Search for the biaxial strain in the (0001) plane at which Si3Ge3N8 (P-6) reaches a given strain normal to the plane

Goal: a strain normal to the plane of 0.923 % for Si3Ge3N8 (P-6), within 0.090 %, by varying the biaxial strain in the (0001) plane. All runs use PET-OMAD-S in UPET. The available settings are -2, -1, +1 and +2 %. Runs at other settings are not possible.

A first run at +2 % yields -0.832 %.

The current value is too low. Since a crystal that is stretched in a plane usually gets thinner across it, the next run uses -1 %, which gives 0.478 %.

The last two runs give a linear estimate of about -2.0 %, so the next run is at -2 %, the nearest available setting. It gives 0.977 %.

This is within the tolerance, so the search ends.